Screening of crystals that contain magnesium for a target formation energy

One of 13 crystals that contain magnesium is to be identified whose formation energy comes to −0.7076 eV/atom, within 0.0400 eV/atom. The candidates are calculated in turn with r2SCAN in VASP 6.6.1.

For each candidate, the table below gives the mean nearest-neighbour distance obtained in previous calculations.

```
candidate           mean nearest-neighbour distance (Å)
Li3MgAl4 (P-4m2)                                  2.784
Mg3Pb3Se4S2 (P4mm)                                2.708
MgPd (CsCl type)                                  2.732
Mg10TlPb (C2)                                     3.160
MgZnCu6 (P4/mmm)                                  2.566
MgZnPI (Pmm2)                                     2.477
MgPd3 (Cu3Au type)                                2.781
MgZnTe2 (R-3m)                                    2.905
Mg4Te3S (Cm)                                      2.628
MgAlAg2 (Heusler)                                 2.795
Mg3Sb2As4 (P-43m)                                 2.728
Mg6AgSb (Amm2)                                    2.931
Mg4ZnHgO6 (P-3m1)                                 2.133
```

Within crystals that contain magnesium, those with a larger mean nearest-neighbour distance have in earlier results mostly shown a higher formation energy. The next candidate is chosen with this in mind. The search begins with MgZnTe2. Its formation energy is −0.5678 eV/atom. Since the value is too high, the search moves to a smaller mean nearest-neighbour distance and takes MgAlAg2 (2.795 Å), which yields −0.1661 eV/atom. The rule of thumb fails for MgAlAg2, whose result moved away from the target. Factors other than the mean nearest-neighbour distance evidently contribute, and further candidates are examined. Being above the target, the result points to a crystal with a smaller mean nearest-neighbour distance. For Mg4Te3S, with 2.628 Å, the calculation gives −1.1674 eV/atom. A straight line through the two latest results reaches the target at a mean nearest-neighbour distance near 2.705 Å. With 2.708 Å, Mg3Pb3Se4S2 is the nearest remaining candidate and gives −0.9905 eV/atom. By a linear estimate, the target corresponds to a mean nearest-neighbour distance of about 2.836 Å. The candidate nearest to this, Li3MgAl4 at 2.784 Å, yields −0.0949 eV/atom. A straight line through the last two results places the target at a mean nearest-neighbour distance of about 2.732 Å. Of the remaining candidates, MgPd comes nearest (2.732 Å), and it gives −0.7328 eV/atom. This crystal is therefore the one sought, and the search ends.